## Search over biaxial strain in the (0001) plane for a chosen in-plane stress of Mg4Te3Se (P3m1)

Using PBE in GPAW, I searched for the biaxial strain in the (0001) plane at which Mg4Te3Se (P3m1) has an in-plane stress of -0.7 GPa, to within 0.1 GPa. The available runs cover -1, -0.5, +0.5 and +1 % and nothing in between.

The run at +1 % comes out at 0.6 GPa. With the value too high, I used what is known from physics: more stretching needs more tensile stress. That pointed me to -0.5 %, and the run gave -0.3 GPa. By a linear estimate from the last two runs, the target lies near -1.17 %. I run the closest available setting, -1 %, and get -0.6 GPa. That meets the target: at -1 % the value is -0.6 GPa, reached after three runs.